**Selection by density among crystals of space group P6_3/mmc**

The aim is to find which of 9 crystals of space group P6_3/mmc has a density of 10.9 g/cm³, within 0.2 g/cm³. The density is calculated for one candidate at a time with r2SCAN in VASP. The table below lists each candidate together with its mean atomic mass, which is already known.

| candidate | mean atomic mass (u) |
|---|---|
| HfCuSn | 120.25 |
| La3Al | 110.93 |
| MgMoN2 | 37.07 |
| Mg2Cu3Si | 44.56 |
| MgCrN2 | 26.08 |
| LuOs2 | 185.14 |
| MgWN2 | 59.04 |
| Ba3CaNb2O9 | 52.12 |
| CsTaTe3 | 139.33 |

Previous results for crystals of space group P6_3/mmc show mean atomic mass and density rising together in most cases, those with a higher mean atomic mass having a higher density. This was used to direct the search. Starting with MgMoN2, the calculated value is 6.4 g/cm³. The result lies below the target, so HfCuSn, whose mean atomic mass is higher at 120.25 u, is calculated next. It yields 11.0 g/cm³. As the result lies within the tolerance, the search ended with this crystal.